Selecting one of the crystals of space group Im-3m that contain chlorine by its refractive index

The question is which of the 10 crystals of space group Im-3m that contain chlorine reaches a refractive index of 1.76 within 0.01. Each candidate gets its own calculation with PBEsol in VASP. The candidates and their band gaps from earlier calculations are listed in the table.

<table>
<tr><th>candidate</th><th>band gap (eV)</th></tr>
<tr><td>K4I3Cl</td><td>3.49</td></tr>
<tr><td>Cs4ICl3</td><td>4.45</td></tr>
<tr><td>Cs4I3Cl</td><td>3.93</td></tr>
<tr><td>Cs4BrCl3</td><td>4.92</td></tr>
<tr><td>K4Br3Cl</td><td>4.14</td></tr>
<tr><td>K4BrCl3</td><td>4.62</td></tr>
<tr><td>Rb4Br3Cl</td><td>4.19</td></tr>
<tr><td>Cs4Br3Cl</td><td>4.54</td></tr>
<tr><td>Cs3RbCl4</td><td>4.96</td></tr>
<tr><td>CsRb3Cl4</td><td>4.92</td></tr>
</table>

In crystals of space group Im-3m that contain chlorine, band gap and refractive index mostly move in opposite directions, according to earlier results. So a larger band gap points to a lower refractive index. This guides the choice.

The search starts with K4I3Cl, whose refractive index is 1.79. Since this exceeds the target, the search moves to a larger band gap. Cs4I3Cl has 3.93 eV and gives 1.83. Cs4I3Cl moved the result the wrong way despite its band gap. The band gap does not decide everything. The search continues. As the result is too high, the search moves to a larger band gap, choosing Cs4Br3Cl (4.54 eV). This gives 1.77. This crystal matches the target. The search ends after three runs.